Using PBEsol in VASP 6.6.1, we searched for the share of O replaced by N that brings the gap between filled and empty levels of Cs2PbO3 (Cmcm) to 0.354 eV, with a tolerance of 0.020 eV. Our runs are restricted to 0, 5.56, 8.33 and 16.67 %, which means any answer must come from among these points.

We began at 5.56 % and obtained 0.403 eV. The result lay too high. To learn which way to move, we ran a second calculation at 0 %, giving 1.563 eV.

The value moved away from the target, so we went back past the earlier setting to 8.33 % and obtained 0.358 eV. This lies within the tolerance, so the search ended here after three runs.

The runs discussed in this report are summarised below, arranged in the order in which they were performed.

```
share replaced (%)  gap between filled and empty levels (eV)
5.56                                                   0.403
0                                                      1.563
8.33                                                   0.358
```